# Matching a wanted band gap among crystals of space group P-3m1 that contain phosphorus

Here the aim is to find, among 8 crystals of space group P-3m1 that contain phosphorus, one with a band gap of 2.203 eV, within 0.020 eV. The calculations use HSE06@PBE in GPAW and cover one candidate at a time. These calculations start from structures relaxed with PBE.

The mean atomic mass is already known for all candidates. It is given in the table below.

| candidate | mean atomic mass (u) |
|---|---|
| BaSrMg4P4 | 45 |
| Hf2P2S | 90 |
| BaMg2P2 | 50 |
| BaCd2P2 | 85 |
| CaBe2P2 | 24 |
| SrCd2P2 | 75 |
| CaCd2P2 | 65 |
| SrMg2P2 | 40 |

The choice is guided by earlier results. For crystals of space group P-3m1 that contain phosphorus, those with a higher mean atomic mass mostly show a smaller band gap. The first calculation is for SrCd2P2. Its band gap is 1.379 eV. This lies below the target. A crystal with a lower mean atomic mass is tried next: SrMg2P2, at 40 u. The result is 2.193 eV. This is the crystal that was looked for. The search ends here.